At what pressure does the lattice parameter a of InCuAg (P-6m2) reach 4.61 Å, within 0.01 Å? Calculations with r2SCAN in VASP answer the question. The calculations could be run only at 0, 3, 6 and 9 GPa.

The search begins at 9 GPa, which gives 4.50 Å. The result is too low. Basic physics says that pressure usually shortens the lattice parameters. This makes 6 GPa the sensible next setting. It returns 4.53 Å. The last two runs define a straight line. It hits the target at roughly -2.0 GPa. At 0 GPa, the nearest setting, the value is 4.61 Å. That is within the tolerance, so the search ends here.